We want the change in volume per atom of Si4SnC5 (R3m) to come to -1.3 %, give or take 0.2 %, by changing the pressure. Each run is a calculation with r2SCAN in the unnamed plane-wave code. Only the following settings are available for runs: 3, 6, 9 and 12 GPa.

The run at 9 GPa comes first and gives -4.0 %. Too low, but a single point says nothing about the slope. We therefore run at 3 GPa, which gives -1.4 %. This result is close enough to the target of -1.3 %, and we stop here after two runs.